This brief seeks the pressure that brings the change in volume per atom of PtSe2 (CdI2 type) to −0.75 % within 0.10 %, using PBE+D3(BJ) in VASP. The choice of setting is confined to 0.5, 1, 1.5 and 2 GPa.

The search starts at 1.5 GPa, which gives −2.21 %. This is too low, and one run does not show which way to move, so a second run is made at 1 GPa. It gives −1.53 %. The straight line through the two most recent runs meets the target at about 0.43 GPa. At 0.5 GPa, the nearest setting, the result is −0.80 %. That is close enough to −0.75 %, and the search finishes here.